**Finding the biaxial strain in the (110) plane that gives CaC2 (I4/mmm) the wanted effective hole mass**

Here we search for the biaxial strain in the (110) plane at which the effective hole mass of CaC2 (I4/mmm) equals 2.089 mₑ to within 0.070 mₑ, using PBEsol in SIESTA. The settings we can compute are limited to -3.6, -2.4, -1.2 and 0 %.

The starting point is −1.2 %, with a result of 1.967 mₑ. That is too low, and one run does not tell us which way to go, so we try a second run at 0 %. It gives 2.295 mₑ. Neither −1.2 % nor 0 % gets within the tolerance of the target, although 2.089 mₑ sits between their results and the two settings are neighbours. The closer result belongs to −1.2 %, at 1.967 mₑ. Drawing a straight line between the two results, the target would be reached at about −0.8 %.